We are given 15 films with (100) faces that contain sulfur and wish to find one whose electron affinity lies within 0.060 eV of 3.540 eV. The electron affinity is computed for a single candidate at a time, with PBEsol in VASP.

From earlier calculations, the band gap of each candidate is already known, as listed below.

\begin{tabular}{lrrr}
\hline
candidate & crystal structure & film & band gap (eV) \\
\hline
Zn5TeSe2S2(100) & Imm2 & 6.0 Å & 1.4 \\
Cd5TeSe2S2(100) & Imm2 & 8.6 Å & 1.5 \\
Ag3AsS4(100) & Pmn2\_1 & 7.7 Å & 1.4 \\
KNa2H3S3(100) & – & 11 Å, K at the surface & 3.0 \\
Ba2ZrS4(100) & I4/mmm & 4.9 Å & 1.7 \\
LiGaS2(100) & Pna2\_1 & 6.5 Å & 2.5 \\
Zn5Te2S3(100) & C2 & 17.8 Å & 1.2 \\
CdPbS2(100) & Pmn2\_1 & 7.7 Å & 1.6 \\
LiCuS2(100) & Pnnm & 8.8 Å & 0.6 \\
PbSnS2(100) & C2/m & 8.2 Å & 1.0 \\
Zn4CdSe4S(100) & Imm2 & 8.0 Å & 1.8 \\
Pb3TeSeS(100) & I4mm & 8.7 Å & 0.7 \\
K2S3(100) & Cmc2\_1 & 3.6 Å & 1.9 \\
RbKS3(100) & Cmc2\_1 & 7.4 Å & 1.7 \\
MgZn4S5(100) & I-4 & 17.1 Å & 1.6 \\
\hline
\end{tabular}

Among films with (100) faces that contain sulfur, a larger band gap has mostly gone with a smaller electron affinity in earlier results, and this guides which candidate to try. The search opens with Zn4CdSe4S(100), which gives 3.929 eV. Since the value is too high, we choose LiGaS2(100), with a larger band gap of 2.5 eV, and obtain 3.518 eV. So this is the crystal we were seeking, and no further candidates need be examined.